Locating the strain along the line at right angles to a shortest lattice vector under uniaxial stress that gives WMoSe4 (single layer) a chosen mean nearest-neighbour distance

The aim is to find the strain along the line at right angles to a shortest lattice vector under uniaxial stress at which the mean nearest-neighbour distance of WMoSe4 (single layer) reaches 2.5272 Å, to within 0.0004 Å. Calculations with PET-MAD-S 1.6 in UPET are used for this. No settings other than -0.75, 0, +0.75 and +1.5 % are available for calculation.

A first run at +1.5 % yields 2.5325 Å. Because stretching a crystal usually moves its atoms apart, a value that is too high points towards 0 %. That setting yields 2.5271 Å. This is within the tolerance, so the search ends. For exactly 2.5272 Å, interpolation between the runs gives a setting of about +0.028 %.